Using PET-OMat-S in UPET, I searched for the pressure at which Nb2VSi5Ge (I4mm) has a volume per atom of 13.80 Å³, within 0.04 Å³. I can only run the calculation at the following settings: 0, 3, 6 and 9 GPa.

My first run was at 0 GPa, and the result is 14.54 Å³. The current value is too high. From physics, pressure lowers the volume per atom. The next setting is therefore 3 GPa, and there the value is 14.27 Å³. Taking the last two runs and joining them by a straight line gives about 8.2 GPa for the target. Running 9 GPa, the closest available, gives 13.79 Å³. With this result the search is finished, after three runs in total.